**Matching a desired change in volume per atom within gold-doped crystals that contain nickel**

Which of 12 gold-doped crystals that contain nickel has a change in volume per atom of 2.261 %, within 0.070 %? Candidates are calculated one at a time with PBEsol in the unnamed plane-wave code. The distance to the site's neighbours of each candidate is known from earlier calculations. The values are listed below.

| candidate | crystal structure | defect | mean distance to neighbours (Å) |
|---|---|---|---|
| NiCu | P4/mmm | Au-doped, cell of 32 atoms | 2.5509 |
| Al2NiO4 | spinel | Au-doped, cell of 28 atoms | 2.1205 |
| Zr3Ni3Sb4 | I-43d | Au-doped, cell of 40 atoms | 2.7761 |
| ThNi2 | cubic Laves | Au-doped, cell of 24 atoms | 2.6245 |
| Co5Ni4 | I4/mmm | Au-doped, cell of 27 atoms | 2.5324 |
| Co5NiS8 | F-43m | Au-doped, cell of 56 atoms | 2.3293 |
| GeNi2O4 | spinel | Au-doped, cell of 28 atoms | 2.2568 |
| Al4NiPtIrRu | Pmmm | Au-doped, cell of 32 atoms | 2.8132 |
| Co3NiSi4 | R3 | Au-doped, cell of 32 atoms | 2.6179 |
| HfCoNiSi2 | C2/m | Au-doped, cell of 30 atoms | 2.3925 |
| FeNi3 | I4/mmm | Au-doped, cell of 32 atoms | 2.5519 |
| FeNiPt2 | P4/mmm | Au-doped, cell of 32 atoms | 2.7289 |

Earlier results are available for gold-doped crystals that contain nickel. They show that the change in volume per atom mostly falls as the distance to the site's neighbours rises, so a larger distance to the site's neighbours points to a smaller change in volume per atom. This guides the selection.

The first candidate is Au-doped HfCoNiSi2, with a change in volume per atom of 2.380 %. The value lies above the target. The next choice is Au-doped Co5Ni4, with a larger distance to the site's neighbours of 2.5324 Å. It gives 2.559 %. The result for Au-doped Co5Ni4 moved away from the target, against the rule of thumb. The distance to the site's neighbours is therefore not all that counts. Since the value is too high, Au-doped Co3NiSi4 is taken next for its larger distance to the site's neighbours of 2.6179 Å. The result is 2.692 %. Au-doped Co3NiSi4 does not follow the rule of thumb, as its result moved away from the target. Other factors besides the distance to the site's neighbours play a role. Since the value is too high, Au-doped FeNiPt2 is taken next for its larger distance to the site's neighbours of 2.7289 Å. The result is 1.688 %. A linear estimate gives a distance to the site's neighbours of about 2.6656 Å. Among the remaining candidates, Au-doped ThNi2 comes closest at 2.6245 Å. It gives 2.306 %. At 2.306 %, Au-doped ThNi2 meets the target of 2.261 %, after five runs.